Task: find, among 10 films that contain tin, a crystal whose electron affinity is 5.3 eV (tolerance 0.1 eV). Method: PBEsol, program: VASP, one candidate per run. For each candidate, the mean nearest-neighbour distance is already available from previous calculations:

| candidate | crystal structure | film | mean nearest-neighbour distance (Å) |
|---|---|---|---|
| GeSn2N4(010) | P2_1/m | 8.3 Å | 1.9004 |
| Ge4SnTe4S(11-20) | R3m | 6.3 Å | 2.6297 |
| SnS2(110) | I-42d | 10.2 Å | 2.3537 |
| Na2CdSnSe4(010) | C2/m | 6.0 Å | 2.6481 |
| SnSiO4(110) | C222_1 | 10.2 Å | 1.6982 |
| Hf3SnO8(001) | Immm | 6.8 Å | 1.9792 |
| SnPb2TeSe2(010) | Imm2 | 9.3 Å | 2.9442 |
| Hf3Sn3S10O2(110) | – | 8 Å, O at the surface | 2.3160 |
| SnSO(001) | P2_13 | 8.6 Å | 2.1404 |
| GeSnO4(010) | Cmmm | 13.1 Å | 1.9330 |

Among films that contain tin, a larger mean nearest-neighbour distance has mostly gone with a smaller electron affinity in earlier results. The search uses this as a guide.

1. SnPb2TeSe2(010) is calculated first and gives 3.9 eV.
2. The value is below the target. The next candidate, Hf3Sn3S10O2(110), has a smaller mean nearest-neighbour distance of 2.3160 Å and yields 5.1 eV.
3. The linear estimate from the last two results is a mean nearest-neighbour distance of about 2.2113 Å. The closest remaining candidate is SnSO(001), at 2.1404 Å, which gives 5.3 eV.

This is the crystal that was looked for. The search took three runs.